The question is which biaxial strain in the (001) plane gives SiGeO4 (P2/c) a band gap of 2.73 eV, to within 0.02 eV, and it is answered by PBE+D3(BJ) calculations in CP2K. The geometries were taken from an earlier relaxation with PBE, a method different from the one used here. Here the available settings are -1, 0, +1 and +2 %, and results exist for no others.

Starting at +2 %, the result is 2.45 eV.

We started at one end of the available settings, and the value there is too low. Only the settings on the opposite side can help, so the next run uses +1 % and yields 2.59 eV.

On a straight line through the last two points, the target lies at about 0.0 %. The closest setting we can use is 0 %, and there the result is 2.74 eV.

Since this lies within the tolerance of the target value, we stop here, having made three runs in total.